The question for Ga3Co (P4_2/mnm) is at which strain along [001] under uniaxial stress its volume per atom reaches 15.888 Å³, within 0.007 Å³. We answer it with PET-OMat-S calculations in UPET. Keep in mind that the calculations can only be done at -1.5, -1, -0.5 and 0 %.

At -1 %, the first result is 15.906 Å³. So far the result is too high. We know that stretching a crystal usually gives it more volume, so that points to -1.5 % as the next setting. It gives 15.873 Å³. Between -1.5 % and -1 % the result crosses 15.888 Å³, but there is no setting in between, and neither end is close enough. We report -1.5 %, which gives 15.873 Å³. A linear estimate places the target near -1.27 %.